At which pressure does the density of states near the Fermi level of HfFe2 (P6_3/mmc) reach 1.307 states/eV per atom, within 0.010 states/eV per atom? Calculations with LDA (VWN) in FLEUR MaX-R8.1 answer this. Before these calculations, all structures were relaxed with a different method, PBE. Runs can only be done at 0, 5, 10 and 15 GPa. Nothing in between is available.

A first run at 10 GPa gives a value of 1.190 states/eV per atom. Too low so far, and one run alone gives no direction. At 0 GPa, the second run yields 1.060 states/eV per atom. From a linear estimate through the last two points, the target lies near 19.0 GPa. The closest available setting, 15 GPa, yields 1.302 states/eV per atom. The target of 1.307 states/eV per atom is met within the tolerance, and the search finishes after three runs.